Among 12 crystals of space group I-4 that contain oxygen, I look for one with an elastic constant C11 of 157.3 GPa, allowing 10.0 GPa either way. Each candidate is calculated separately with PBE in the unnamed code. The table shows the mean nearest-neighbour distance of the candidates, taken from earlier calculations.

| candidate | mean nearest-neighbour distance (Å) |
|---|---|
| ScPO4 | 1.61 |
| Hf2SiGeO8 | 1.80 |
| SiGeO4 | 1.66 |
| ZrHfGe2O8 | 1.85 |
| GaPO4 | 1.60 |
| Zn4SiGeO8 | 1.79 |
| AlPO4 | 1.58 |
| Zr2SiGeO8 | 1.80 |
| SnSiO4 | 1.69 |
| ZrHfSiGeO8 | 1.80 |
| BPO4 | 1.49 |
| ZrHfTiGeO8 | 1.88 |

I choose the next candidate using a trend from earlier results: in crystals of space group I-4 that contain oxygen, a larger mean nearest-neighbour distance mostly comes with a higher elastic constant C11. I begin the search with AlPO4 and obtain an elastic constant C11 of 68.2 GPa. To bring the value up, I go to a crystal with a larger mean nearest-neighbour distance: ScPO4 (1.61 Å). It gives 71.6 GPa. That is too low, so I turn to a crystal with a larger mean nearest-neighbour distance: SnSiO4, whose mean nearest-neighbour distance is 1.69 Å. It gives 48.0 GPa. I expected SnSiO4 to come closer, but its result moved away from the target. The mean nearest-neighbour distance is clearly not all that counts, so I continue. Since the value is too low, I choose a crystal with a larger mean nearest-neighbour distance, namely Zn4SiGeO8 at 1.79 Å. Its result is 156.3 GPa. This candidate is the one I wanted, found after four runs.